Which of 11 crystals with the zinc-blende structure has a mean nearest-neighbour distance of 2.709 Å, within 0.030 Å? To find out, the mean nearest-neighbour distance is calculated with PET-OMat-S in UPET 0.3.1 for one candidate at a time. The table below lists the mean atomic mass of each candidate, which is already known.

<table>
<tr><th>candidate</th><th>mean atomic mass (u)</th></tr>
<tr><td>AgTe</td><td>118</td></tr>
<tr><td>GaAs</td><td>72</td></tr>
<tr><td>PdSb</td><td>114</td></tr>
<tr><td>NiAs</td><td>67</td></tr>
<tr><td>ZrS</td><td>62</td></tr>
<tr><td>BN</td><td>12</td></tr>
<tr><td>CuO</td><td>40</td></tr>
<tr><td>AlP</td><td>29</td></tr>
<tr><td>NbN</td><td>53</td></tr>
<tr><td>LuTe</td><td>151</td></tr>
<tr><td>FeGe</td><td>64</td></tr>
</table>

Among crystals with the zinc-blende structure, a higher mean atomic mass has mostly gone together with a larger mean nearest-neighbour distance in earlier results, and the search makes use of this.

Calculated first, AlP has a mean nearest-neighbour distance of 2.385 Å. With the last value too low, ZrS is taken next, as its mean atomic mass (62 u) is higher. The calculation yields 2.491 Å. A straight line through the last two results puts the target at a mean atomic mass of about 130 u. Of the crystals left, AgTe comes nearest, at 118 u, and gives 2.742 Å. A linear estimate from the two latest results places the target near a mean atomic mass of 111 u. Among the remaining candidates, PdSb (114 u) is closest, and its result is 2.602 Å. No further candidate remains whose mean atomic mass lies between 114 u and 118 u, the range in which the results so far and the rule of the search locate a crystal with 2.709 Å. The best approach to it was made by AgTe, at 2.742 Å, and the search is concluded.